### Finding the biaxial strain in the (11-20) plane that gives CoCuSn2 (P-3m1) the mean nearest-neighbour distance we want

At which biaxial strain in the (11-20) plane does CoCuSn2 (P-3m1) reach a mean nearest-neighbour distance of 2.5605 Å, within 0.0010 Å? I worked this out with PET-MAD-S 1.6 calculations in UPET. Keep in mind that the calculations can only be done at -1.5, -1, -0.5 and 0 %.

First I tried −1 % and got 2.5532 Å. With the current value too low, and given that stretching a crystal usually moves its atoms apart, the sensible next step was 0 %. It produced 2.5695 Å. Drawing a straight line through the last two results puts the target near −0.55 %, so I went to the closest setting, −0.5 %, and got 2.5611 Å. That was close enough, so the search ended after three runs.